Calculations (PBEsol, Quantum ESPRESSO) are used to find at which biaxial strain in its plane the electron affinity of WMoTe4 (single layer) equals 3.81 eV, to within 0.03 eV. Runs are possible only at the following settings: 0, +0.5, +1 and +2 %.

Run 1, at 0 %: 3.65 eV.

+1 % was chosen next, because the first run, made at one end of the range, had given a value that was too low and left settings on only one side. It gave 3.76 eV.

Right direction, too short a step. A run further on, at +2 %, gives 3.89 eV.

The search ends without a match. +1 % and +2 % are adjacent settings whose results bracket the target of 3.81 eV, yet both fall outside the tolerance. +1 % comes closest, at 3.76 eV. Linear interpolation between them gives about +1.38 % for the target.